# How the strain along [010] under uniaxial stress was adjusted to set the mean nearest-neighbour distance of TaNbP2 (Pmm2)

For TaNbP2 (Pmm2), we looked for the strain along [010] under uniaxial stress at which the mean nearest-neighbour distance was 2.5083 Å, give or take 0.0005 Å. We ran PBEsol in VASP 6.6.1 at one setting after another. We could only run calculations at -2, -1, 0, +1 and +2 %, so we limited the search to these settings.

We began with a run at 0 %, which gave 2.5136 Å. We were too high at this stage. Since stretching a crystal usually moves its atoms apart, we moved to −2 %, on the side that should correct this. That run gave 2.5083 Å. That result fell within the tolerance of the target, and we ended the search after two runs.